**The volume per atom across crystals of space group I4/mmm and how to locate a target value**

The task is to find, among 14 crystals of space group I4/mmm, one whose volume per atom is 8.38 Å³ to within 1.00 Å³. Each candidate is calculated in turn with PBE in the unnamed plane-wave code. The mean atomic mass of all candidates is known beforehand and is given in the table.

```
candidate   mean atomic mass (u)
Zr2TiN3                    45.39
Ga2C                       50.49
Ti3Ge4                     62.02
LiB4O2                     11.74
RbBr3                      81.30
Mg3Cd2Se5                  69.26
Cd3SnS4                    73.02
CdTe4                     124.56
Cs2PbI2Cl2                113.96
Ca3W                       76.02
VSi2                       35.70
Bi2O                      144.65
InGe3S2                    66.14
AlGa2N3                    34.74
```

Earlier results for crystals of space group I4/mmm show that those with a higher mean atomic mass mostly have a larger volume per atom. We use this to guide the choice.

1. The search starts at InGe3S2, and the volume per atom we obtain is 24.73 Å³.
2. That is too high, so we turn to a crystal with a lower mean atomic mass: LiB4O2, with 11.74 u. It gives 8.83 Å³.

This crystal is the one we were looking for, since its result lies within the tolerance of the target.